Finding the biaxial strain in the (111) plane that sets the mean nearest-neighbour distance of HfTa3C4 (Pm-3m)

For HfTa3C4 (Pm-3m), the biaxial strain in the (111) plane is changed until the mean nearest-neighbour distance is 2.264 Å, within 0.001 Å. All runs are done with SevenNet-0 in SevenNet 0.13.0. Only the values 0, +1, +2 and +3 % can be sampled in the calculations.

At 0 %, the first run gives 2.257 Å.

The value is too low at this point. We moved to +1 %, since stretching a crystal usually moves its atoms apart. The new value is 2.264 Å. This meets the target of 2.264 Å within the tolerance. The search ends.